At which pressure does the lattice parameter b of SiGeN2O (Cc) reach 5.65 Å, within 0.01 Å? Calculations with PBE in GPAW answer this. Runs are possible at 0, 2, 4 and 6 GPa and at no other setting.

At 0 GPa, the first calculation gives 5.70 Å.
The value so far is too high. Since pressure usually shortens the lattice parameters, the next setting to try is 2 GPa, which gives 5.65 Å.
Since this value lies within the tolerance, no further run is needed.